The aim was to find the pressure that brings the lattice parameter c of CO2 (rutile) to 4.7502 Å, within a tolerance of 0.0100 Å, on the basis of HSE06+D3 calculations carried out in VASP 6.6.1. Runs can be carried out only at 0, 0.5, 1, 1.5 and 2 GPa, with no intermediate settings.

A first calculation at 0 GPa gives a value of 4.8168 Å.

So far the value is too high. It is known that pressure usually shortens the lattice parameters, and the search therefore continues with 0.5 GPa, for which we obtain 4.7443 Å.

The value is within the tolerance, which ends the search.